I wanted the pressure at which MoB2 (P6_3/mmc) has a lattice parameter a of 2.97 Å, to within 0.01 Å. To find it, I ran PBEsol in GPAW. The only settings available for runs are 0, 4, 8 and 16 GPa.

I began with 4 GPa and got 2.99 Å.

The result so far is too high. Since pressure usually shortens the lattice parameters, I moved to 8 GPa, which gives 2.97 Å.

The target of 2.97 Å is met within the tolerance, and the search stops.